Which of 12 crystals of space group R3m has a minimum direct gap of 0.575 eV, within 0.100 eV? We calculate the minimum direct gap with LDA in CP2K 2026.2, one candidate at a time.

Here is the mean nearest-neighbour distance for each candidate, as found in earlier calculations.

| candidate | mean nearest-neighbour distance (Å) |
|---|---|
| SnPb4Te4Se | 3.1084 |
| Ga4AsP3 | 2.3483 |
| YSc3In3N7 | 2.2666 |
| MoAsF | 2.2751 |
| ZrSnPb2O6 | 2.0872 |
| Ca2TeSe | 2.8447 |
| ScBi2SbSe6 | 2.7864 |
| In2SeS | 2.5671 |
| ScSb3Te4Se2 | 2.8799 |
| Ge4SnTe4Se | 2.8157 |
| ScAlO3 | 1.9587 |
| AlGa2BN4 | 1.7641 |

A useful pattern from earlier results: among crystals of space group R3m, a larger mean nearest-neighbour distance mostly comes with a smaller minimum direct gap. We will use this as a guide.

To begin, we take YSc3In3N7, which gives 1.467 eV.

Too high. The next candidate should have a larger mean nearest-neighbour distance, so we take In2SeS, at 2.5671 Å, and get 0.356 eV.

A linear estimate from the last two results suggests a mean nearest-neighbour distance of about 2.5079 Å. Among the crystals still left, Ga4AsP3 is nearest, at 2.3483 Å. Its result is 1.180 eV.

The search is now finished, and it has not found the crystal we were after. From the rule behind the search and the values computed so far, the mean nearest-neighbour distance should fall between 2.3483 Å and 2.5671 Å. Checking the remaining candidates shows that none of them is in this range. The nearest result came from In2SeS, at 0.356 eV.